Among 15 crystals of space group P3m1 that contain carbon, we searched for one with a formation energy of -0.743 eV/atom, within 0.070 eV/atom, calculating the formation energy with SevenNet-l3i5 in SevenNet for one candidate at a time.

Earlier calculations had provided the volume per atom for every candidate, as summarised in the following table.

| candidate | volume per atom (Å³) |
|---|---|
| Ti3Ta3Al2C4 | 13.14 |
| NbSi7C8 | 10.92 |
| MoSi2C3 | 11.32 |
| HfTiCN | 11.21 |
| TiCr4CN4 | 8.60 |
| Ti2VCN2 | 9.42 |
| Si7C5 | 11.74 |
| Ti2TaMoCN3 | 10.50 |
| NbMoSi3C5 | 11.61 |
| TaNbVC3 | 10.68 |
| TiSi3SnC3 | 14.30 |
| TiTaSnC | 18.45 |
| RuMo3CN3 | 10.48 |
| NbVCN | 10.18 |
| Si3Ge4C | 19.38 |

The selection relied on a trend observed earlier for crystals of space group P3m1 that contain carbon: where the volume per atom was larger, the formation energy was mostly higher as well.

We began with Ti2VCN2, which gave -1.291 eV/atom.

To raise the result, we selected Si7C5, whose volume per atom of 11.74 Å³ was larger, and obtained 0.401 eV/atom.

A linear estimate from the last two results indicated a volume per atom of about 10.17 Å³. The nearest remaining candidate, NbVCN (10.18 Å³), yielded -0.707 eV/atom.

The result met the target of -0.743 eV/atom within the tolerance, and this crystal was taken as the one sought.